# Finding the biaxial strain in the (001) plane at which Ga5SbAs2P2 (Cm) reaches a target density

Target: a density of 5.21 g/cm³ for Ga5SbAs2P2 (Cm), within 0.01 g/cm³. Setting to vary: biaxial strain in the (001) plane. Each value is calculated with PBEsol in VASP 6.6.1. The available settings are -4.5, -3, -1.5 and 0 %. No other values can be run.

The search begins at 0 %, where the value is 5.01 g/cm³.

The value so far is too low. Since stretching a crystal usually lowers its density, the next setting is -1.5 %. It gives 5.11 g/cm³.

Draw a straight line through the last two points. It hits the target near -3.0 %. The next run is at -3 % and gives 5.21 g/cm³.

Close enough. The search stops after three runs.